This search looks for the strain along [001] under uniaxial stress at which ZnSn3O4 (I4mm) has a density of 5.710 g/cm³, within 0.010 g/cm³. Each run uses SevenNet-l3i5+D3(BJ) in SevenNet. Runs are available only at -2, -1, 0, +1 and +2 %.

Starting at 0 %, the calculation gives 5.815 g/cm³. The last result was too high. The next setting was chosen on the side indicated by a known effect. That effect is that stretching a crystal usually lowers its density. With +1 %, the value is 5.763 g/cm³. A linear estimate from the last two runs puts the target near +2.0 %. The closest setting is +2 %, which gives 5.712 g/cm³. This value lies close enough to the target of 5.710 g/cm³. The search is complete.

Each run described above appears in the table below. The order is the order of computation.

| strain (%) | density (g/cm³) |
|---|---|
| 0 | 5.815 |
| 1 | 5.763 |
| 2 | 5.712 |